14 crystals of space group P4mm that contain selenium are candidates. Goal: volume per atom 27.91 Å³ within 0.40 Å³. The volume per atom of each is computed in turn with PBEsol in VASP.

For each candidate the mean atomic mass is known in advance:

\begin{tabular}{lr}
\hline
candidate & mean atomic mass (u) \\
\hline
GaTlTeSe & 120.17 \\
Cu2Ag2TeSe & 91.57 \\
Cu3Se2 & 69.72 \\
MoSe3O12 & 32.80 \\
ZnSn2Pb3Se6 & 116.52 \\
Sr2Cu2SeSF2 & 56.42 \\
Ba3ZrTi2Se9 & 87.31 \\
Rb2Cu2TeSe & 84.10 \\
K2Cu2TeSe & 68.64 \\
In2Fe2SeC & 72.05 \\
InAuSeS & 105.71 \\
Li2Cu2TeSe & 57.92 \\
Na2Au2TeSe & 107.75 \\
SrHfSe3 & 100.60 \\
\hline
\end{tabular}

Among crystals of space group P4mm that contain selenium, a higher mean atomic mass mostly goes with a larger volume per atom, according to earlier results. The search uses this. The first candidate is Ba3ZrTi2Se9, with a volume per atom of 26.05 Å³. The value is too low. SrHfSe3, with a higher mean atomic mass of 100.60 u, comes next and gives 27.83 Å³. This is the crystal that was sought. The search ends.